Question: which of 10 crystals that contain calcium has an effective hole mass of 1.66 mₑ, within 0.10 mₑ? Effective hole mass was calculated one candidate at a time with PBEsol in Quantum ESPRESSO. Known band gaps from earlier calculations, per candidate:

| candidate | band gap (eV) |
|---|---|
| Sr2CaO3 (P-3m1) | 3.2 |
| Ca2SO (P4/mmm) | 2.2 |
| SrCaI2F2 (R-3m) | 2.9 |
| Ca4ZrO6 (R-3c) | 3.5 |
| CaMg2Bi2 (P-3m1) | 0.5 |
| Ca6Ge2SO (C2/m) | 0.6 |
| Ca2PI (R-3m) | 1.5 |
| SrCa3Te4 (Pm-3m) | 1.4 |
| Ca2BeF6 (Immm) | 5.9 |
| Na3Ca2Cl7 (I4/mmm) | 3.6 |

The choice is guided by earlier results for crystals that contain calcium, where a larger band gap mostly came with a larger effective hole mass. Ca2BeF6 first: 4.36 mₑ. Too high, so next a crystal with a smaller band gap: SrCaI2F2 (2.9 eV), which gives 0.62 mₑ. A linear estimate through the last two runs gives about 3.7 eV in band gap. The closest candidate not yet run is Na3Ca2Cl7, at 3.6 eV. It gives 2.67 mₑ. From a straight-line estimate the target should lie at a band gap of about 3.3 eV. Next is Sr2CaO3 (3.2 eV), giving 0.82 mₑ. Linear estimate from the last two points: band gap about 3.4 eV. Nearest candidate left: Ca4ZrO6 at 3.5 eV. Result: 1.73 mₑ. This crystal meets the target within the tolerance. Total: five runs.